This entry searches for the pressure at which Ta3Cr3W2N4 (P4mm) has a lattice parameter a of 3.0154 Å, within 0.0010 Å. All runs use PET-OMat-S in UPET 0.3.1. Runs are available only at 0, 2, 4 and 6 GPa.

First run: 6 GPa, giving 3.0134 Å.

So far the value is too low. The search moves to 4 GPa because pressure usually shortens the lattice parameters. Result: 3.0187 Å. Result: no setting found. The target, 3.0154 Å, sits between the values for the neighbouring settings 4 GPa and 6 GPa. 6 GPa is nearest with 3.0134 Å. A linear estimate places 3.0154 Å at about 5.2 GPa.